# Matching a target maximum gap near the Fermi level within a set of point defects in crystals that contain lanthanum

In this protocol the maximum gap near the Fermi level of 13 point defects in crystals that contain lanthanum is calculated one crystal after the other with PBE in Quantum ESPRESSO until one of them reaches 1.669 eV within 0.100 eV.

Values of the distance to the site's neighbours from earlier calculations are available for all candidates and are listed below.

```
candidate	crystal structure	defect	mean distance to neighbours (Å)
Ba2LaTaO6	R-3	16.7% N	2.0648
LaGaO3	R-3c	Si-doped, cell of 30 atoms	1.8451
LaCuSO	P4/nmm	12.5% As	2.4407
KLaTi2O6	Amm2	P-doped, cell of 30 atoms	2.4322
La2SnPbO6	R-3	In-doped, cell of 40 atoms	2.4613
Li3LaSeC	P3m1	P-doped, cell of 24 atoms	2.5555
LaInO3	Pnma	4.17% P	2.6474
LaY2ScO6	R3	Zr-doped, cell of 30 atoms	2.1781
LaTeF	P4/nmm	Sb-doped, cell of 24 atoms	3.5055
CsLaNF	R3m	S-doped, cell of 28 atoms	2.8924
LaBO3	P2_1/m	N-doped, cell of 30 atoms	1.4211
La5YO9	R3	P-doped, cell of 30 atoms	2.7449
La2AlGaO6	R-3	Ca-doped, cell of 30 atoms	2.3881
```

Since earlier results for point defects in crystals that contain lanthanum show a smaller maximum gap near the Fermi level mostly accompanying a larger distance to the site's neighbours, this relation serves as a guide in the search. We begin with P-doped La5YO9, and the calculation gives 2.471 eV. To bring the value down toward the target, a crystal with a larger distance to the site's neighbours is chosen next: S-doped CsLaNF, at 2.8924 Å, which gives 1.632 eV. After two runs, S-doped CsLaNF is found to meet the target of 1.669 eV, with a value of 1.632 eV.